Question: at which pressure does the maximum zone-centre phonon frequency without LO shift of ScZnAlC2 (P-4m2) reach 600.81 cm⁻¹, within 2.00 cm⁻¹? Calculations with MACE-MPA-0 in MACE 0.3.16 answer it. Runs are possible only at 0, 4, 8 and 12 GPa.

A run at 0 GPa opens the search with 576.11 cm⁻¹. The opening run takes an extreme setting. Its value comes out too low, so only the settings on one side stay in play. Next is 8 GPa, which gives 601.06 cm⁻¹. The value falls within the tolerance. No further run is needed. By interpolation between the runs, exactly 600.81 cm⁻¹ would lie near 7.92 GPa.